## Tuning the density of AlAs (zinc blende) through the biaxial strain in the (001) plane

To see where the density of AlAs (zinc blende) comes to 3.90 g/cm³ within 0.01 g/cm³, I varied the biaxial strain in the (001) plane and calculated each case with GFN1-xTB in tblite 0.8.0. Any run I do has to be at one of -3, -2, -1 and 0 %, as no other settings are possible.

The first calculation was at -1 %. It came out at 3.93 g/cm³.
The last result was too high, and since stretching a crystal usually lowers its density, 0 % was the sensible next setting. That run gave 3.90 g/cm³.
So 0 % is the answer, with 3.90 g/cm³. I needed two runs to get there.